Using UPET with PET-MAD-S 1.6, runs at several values of the biaxial strain in the (001) plane are made until the maximum zone-centre phonon frequency without LO shift of BeNi (CsCl type) is within 1 cm⁻¹ of 504 cm⁻¹. Runs are available only at the following settings: -1.6, -0.8, 0, +0.8 and +1.6 %.

At +0.8 %, the starting point, the result is 490 cm⁻¹.

Too low so far. To find out which way to move, a second run is done at -0.8 %, with a result of 504 cm⁻¹.

This is close enough to 504 cm⁻¹, so no further runs are needed.